CO2 (Cmce): finding the right pressure for a target effective hole mass

Take CO2 (Cmce). Which pressure gives it an effective hole mass of 2.700 mₑ, to within 0.020 mₑ? We'll find out by running optB86b-vdW in VASP. The choices are 0, 0.5, 1 and 2 GPa. Those are the only settings we can run.

At 0 GPa, the result is 2.872 mₑ. That's our starting point.

The first run used the extreme setting. Its value came out too high. That leaves one direction. We try 0.5 GPa and get 2.711 mₑ.

This one is within the tolerance. So we are finished. It took two runs.